We seek the biaxial strain in the (0001) plane for which the band gap of Al3InO6 (R32) equals 3.38 eV within 0.03 eV. The calculations are done with PBEsol using Quantum ESPRESSO. Calculations could be carried out at -2, -1, 0, +1 and +2 % and at no other settings.

A first calculation at 0 % returns 3.68 eV. The value exceeds the target. A second run at +1 % is needed to find the direction. It yields 3.54 eV. Fitting a straight line to the last two runs points to about +2.1 %. We take +2 % as the nearest option. The result is 3.39 eV. The result falls within the tolerance. In total, the search took three runs.

The table below lists all runs described above, in the order in which they were made.

| strain (%) | band gap (eV) |
|---|---|
| 0 | 3.68 |
| 1 | 3.54 |
| 2 | 3.39 |